## Which of the crystals that contain chromium has the wanted formation energy

I searched 9 crystals that contain chromium for a formation energy of -0.22 eV/atom, allowing 0.04 eV/atom either way, calculating one candidate at a time with PET-OMat-S in UPET.

The table below lists the volume per atom of each candidate, taken from earlier calculations.

```
candidate	structure	volume per atom (Å³)
Mn2CrNi3P3	Amm2	11.47
Hf3Ti3Cr2N8	Immm	10.35
Cr2Co2SiGe	P-3m1	11.84
Nb4CrN5	I4/mmm	10.69
Cr4WMo3N8	P-3m1	9.28
CeCrRu	Imma	17.23
CrMoN2	P-3m1	9.25
Ti4CrWN6	C2/m	9.56
CrPt5	Cmmm	15.07
```

In my earlier results for crystals that contain chromium, those with a larger volume per atom mostly also have a higher formation energy. I used this to guide the choice, but only within crystals that contain chromium.

I calculated Mn2CrNi3P3 first. The result was -0.56 eV/atom. That is too low, so I moved to a crystal with a larger volume per atom: Cr2Co2SiGe, at 11.84 Å³. It gave -0.22 eV/atom. That matches the target of -0.22 eV/atom within the tolerance, which makes this crystal the one sought. The search took two runs.